The search looks among 15 crystals that contain gallium for one with a minimum direct gap of 1.945 eV, within 0.100 eV. Candidates are calculated one by one with PBEsol in Quantum ESPRESSO. Earlier calculations give the mean nearest-neighbour distance for every candidate, as listed below.

```
candidate,structure,mean nearest-neighbour distance (Å)
BaHfGa2O6,I-42m,2.066
GaInBi2O6,P-6m2,2.091
Ga3InP4,P3m1,2.377
GaTlSe2,I4/mcm,2.630
AlGa2SbAs2,I-4m2,2.499
GaBiTeO6,P312,2.004
GaCuS2,I-42d,2.272
Sc3GaO6,R3,2.006
GaAl3As4,I-42m,2.458
AlGaIn2P4,I-4,2.407
GaAl3N4,Pm-3m,2.049
Y2AlGaN4,R3m,2.233
GaP,zinc blende,2.353
Al2GaInS6,P-3m1,2.396
Al3GaSb4,P-4m2,2.658
```

Earlier data on crystals that contain gallium show that the minimum direct gap is mostly smaller where the mean nearest-neighbour distance is larger. This holds for crystals that contain gallium and directs the search.

BaHfGa2O6 comes first and gives a minimum direct gap of 2.705 eV.

Too high, so the search moves to a larger mean nearest-neighbour distance. Y2AlGaN4, with 2.233 Å, gives 1.073 eV.

A linear estimate from the last two results gives a mean nearest-neighbour distance of about 2.144 Å. Of the remaining candidates, GaInBi2O6 (2.091 Å) is closest. It yields 1.893 eV.

The search ends with this crystal, which meets the target of 1.945 eV after three runs.